To find the biaxial strain in the (001) plane at which the longitudinal speed of sound of MgZnO2 (P4/mmm) comes to 7.219 km/s, give or take 0.020 km/s, I did a series of PBEsol runs in Quantum ESPRESSO 7.5. I have -1.2, 0, +1.2 and +2.4 % to choose from when setting up runs, and nothing in between.

At 0 % the result is 7.549 km/s. Since the result is too high and I could not yet tell which way to move, I tried +1.2 %: 7.390 km/s. A straight line through the last two runs reaches the target at about +2.5 %. The nearest setting available is +2.4 %, which gives 7.210 km/s. This meets the target of 7.219 km/s within the tolerance, and I stopped after three runs.